The aim was to find, among 13 crystals that contain nitrogen, one whose effective electron mass is 0.29 mₑ to within 0.02 mₑ, calculating candidates one after another with MS2 in GPAW 26.7.0.

From earlier calculations, the candidates have the following values of band gap.

```
candidate    structure  band gap (eV)
HfPbN2          P4/nmm           0.59
InBN2            P-4m2           0.91
Be2GaN2Cl        P-6m2           1.06
AlN        zinc blende           3.63
BN         zinc blende           4.96
ScAlN2           P-4m2           2.35
Be2InN2Cl        P-6m2           1.10
LuBe2N2Cl        P-6m2           1.10
InBN2             P3m1           0.84
GaAlN2           P-4m2           2.88
ScInN2           P-4m2           1.31
ScInN2          P4/mmm           0.65
ScAl2InN4         P4mm           0.92
```

For crystals that contain nitrogen, earlier results show a larger effective electron mass mostly where the band gap is larger, so this trend guides the search. The first candidate is ScInN2 (P4/mmm), whose effective electron mass comes out as 0.11 mₑ. The value is below the target, and the next candidate therefore has a larger band gap. For Be2InN2Cl, with 1.10 eV, the result is 0.29 mₑ. The result falls within the tolerance, so this is the crystal the search was looking for.